## Matching a required shear modulus within crystals of space group Cm that contain oxygen

I am looking for a crystal among 14 crystals of space group Cm that contain oxygen whose shear modulus is 28 GPa, give or take 2 GPa. Each candidate is calculated separately with SevenNet-0 in SevenNet 0.13.0.

I collected the volume per atom of the candidates from earlier calculations in the following table.

| candidate | volume per atom (Å³) |
|---|---|
| Hf2TiVO8 | 13.523 |
| Al2GaInSiO8 | 10.764 |
| NaCo5O3F5 | 12.175 |
| Mg3In2SiO8 | 11.773 |
| Mg4CdO5 | 13.121 |
| ScAlGa2O6 | 11.130 |
| Y2SiGeO7 | 14.001 |
| Zr2HfNbO8 | 14.440 |
| Zn3Ga2GeO8 | 11.154 |
| MgGeO3 | 11.272 |
| Nb3SbO10 | 14.835 |
| MgZn5O6 | 12.380 |
| HfSiN2O | 14.324 |
| Zn2Al3GaO8 | 10.306 |

Earlier results for crystals of space group Cm that contain oxygen show that those with a larger volume per atom mostly have a lower shear modulus. This relation guides the choice among the candidates.

For MgZn5O6, the first candidate, I get 41 GPa. Above the target, so next comes Y2SiGeO7, whose volume per atom is larger at 14.001 Å³. It gives 49 GPa. The rule of thumb fails for Y2SiGeO7, whose result is further from the target. I note that volume per atom is not decisive and go on. Since the result is above the target, I picked a crystal with a larger volume per atom: Zr2HfNbO8, at 14.440 Å³. It gives 28 GPa. That matches the target of 28 GPa, and the search ends after three runs.